## Finding the share of Pb replaced by Hg at which SnPb3S4 (Cmmm) reaches a given mean nearest-neighbour distance

For SnPb3S4 (Cmmm), the mean nearest-neighbour distance depends on the share of Pb replaced by Hg. The aim is a mean nearest-neighbour distance of 2.7895 Å, within 0.0090 Å. We calculate it with PBEsol in the unnamed plane-wave code. Calculations are available only at the following settings: 0, 33.3, 66.7 and 100 %.

At 100 %, the starting point, the value is 2.7355 Å.

The value from the first run is too low. That run used the outermost setting, so nothing lies further in that direction. We therefore turn to 33.3 %, and obtain 2.8341 Å.

A linear estimate from the last two results points to about 63 %. We take the closest setting, 66.7 %, and obtain 2.7844 Å.

This lies within the tolerance of the target, so the search ends.